Identifying a crystal of suitable effective electron mass among crystals that contain phosphorus

To find an effective electron mass of 0.605 mₑ within 0.020 mₑ among 12 crystals that contain phosphorus, the candidates are calculated one by one with PBE in VASP 6.6.1. The band gap of the candidates, as obtained in earlier calculations, is summarised in the following table.

| candidate | structure | band gap (eV) |
|---|---|---|
| Al6SbAs2P3 | C2 | 1.008 |
| Li5PO | F-43m | 0.621 |
| Al4InP5 | R3m | 1.169 |
| Al4GaIn2As6P | Cm | 0.885 |
| Al2In3As4P | Imm2 | 0.442 |
| BiSb3PClO4 | Cm | 0.570 |
| Ba3CdP2O | P4/mmm | 0.625 |
| Sc2P3H3O9 | P6_3/m | 4.633 |
| Al6Sb4AsP | C222 | 0.853 |
| GaCuPCl | I2_12_12_1 | 0.887 |
| InP3O9 | Cc | 4.373 |
| Al4Sb2AsP | R3m | 0.400 |

Within crystals that contain phosphorus, earlier results link a larger band gap to a larger effective electron mass in most cases. The candidates are chosen accordingly. First, Al4GaIn2As6P is calculated, giving an effective electron mass of 0.067 mₑ. This result is too low, so the next candidate has a larger band gap: Al4InP5, with 1.169 eV. It gives 0.352 mₑ. Because the result is too low, InP3O9 is calculated next. Its band gap of 4.373 eV is larger, and it yields 0.618 mₑ. This is the crystal that was looked for, and the search ends.